Picking a candidate from crystals that contain selenium with a given effective hole mass

We have 12 crystals that contain selenium and want the one whose effective hole mass is 0.654 mₑ, give or take 0.100 mₑ. Each candidate is calculated separately with r2SCAN+D3(BJ)-ATM in the unnamed code.

For each candidate, the band gap is known from earlier work. The table lists them.

```
candidate               band gap (eV)
SeC2S2N2 (Pnma)                   2.4
MgZnSe2 (Pmc2_1)                  2.6
In3BiTe5Se (Cm)                   0.3
Bi4Se3O3 (C2)                     1.0
MoTeSe (R3m)                      0.9
InSe (P6_3/mmc)                   0.9
Zn5Se2S3 (R3m)                    2.1
W4Te3Se5 (Pm)                     1.0
ZrHf3Se3S5 (Cm)                   0.9
H6SeC8 (P2_1)                     2.6
Li2In2SeS3 (C2)                   2.5
SnH20Se2C8Cl4 (P2_1/c)            3.1
```

What helps in picking candidates is that, for crystals that contain selenium, earlier results mostly pair a larger band gap with a larger effective hole mass.

1. First up is InSe, with an effective hole mass of 0.236 mₑ.
2. We are below the target, so I chose Bi4Se3O3, which has a larger band gap (1.0 eV). The calculation gives 0.657 mₑ.

So this crystal is the one, found after two runs.